### Selecting a crystal from crystals that contain tellurium by its effective hole mass

Among 9 crystals that contain tellurium, the workflow searches for one with an effective hole mass of 0.597 mₑ within 0.010 mₑ. The effective hole mass is obtained from MVS calculations in VASP, one candidate at a time. Before these calculations, the structures had been relaxed with a different method, HSE06.

Earlier calculations provide the band gap for every candidate, as shown in the following table.

```
candidate	band gap (eV)
AlGa2Cd3Sb3Te3 (Cm)	1.68
Zn2TeSe (P-4m2)	2.51
Ag3Te2C3SN3 (Cm)	2.74
Al2GaCd3Sb3Te3 (Cm)	2.03
Ag2HgSiTe3O (Cm)	1.32
Ag2HgSiTe3S (Cm)	1.36
Ag3TeC3S2N3 (Cm)	3.01
AlAuTe2 (I-42d)	1.90
NaAlTe2 (I-42d)	3.47
```

Among crystals that contain tellurium, a larger band gap has mostly gone with a larger effective hole mass in earlier results. This trend guides the choice of candidates. For the first candidate, Ag2HgSiTe3O, the calculation gives 0.506 mₑ. Since the value is too low, a candidate with a larger band gap is chosen next. This is AlGa2Cd3Sb3Te3, whose band gap is 1.68 eV, and its result is 0.222 mₑ. Contrary to the rule of thumb, AlGa2Cd3Sb3Te3 lies further from the target than the previous candidate. This shows that the band gap is not the only factor, and the search goes on. Because the value is too low, the search turns to NaAlTe2, which has a larger band gap (3.47 eV). The calculation gives 0.597 mₑ. With this result inside the tolerance, the crystal is identified, and the workflow stops after three runs.